**Finding the biaxial strain in the (001) plane that gives SiSn (Pmma) a target volume per atom**

The goal is the biaxial strain in the (001) plane that brings the volume per atom of SiSn (Pmma) to 26.66 Å³, within 0.05 Å³. We calculate with PET-MAD-S 1.6 in UPET 0.3.1. Runs exist only at the following settings: -2.4, -1.6, -0.8 and 0 %.

We start at 0 % and obtain 27.02 Å³. The current value is too high, and stretching a crystal usually gives it more volume. The search therefore continues with -1.6 %, where it finds 26.55 Å³.

Since the results at -1.6 % and 0 % bracket the target, we run at -0.8 %, which lies in between, and obtain 26.78 Å³. No setting meets the target. The results at -1.6 % and -0.8 %, two neighbouring settings, bracket 26.66 Å³, but neither lies within the tolerance. The closest is -1.6 %, with 26.55 Å³, and a straight line between the two results reaches the target at about -1.22 %.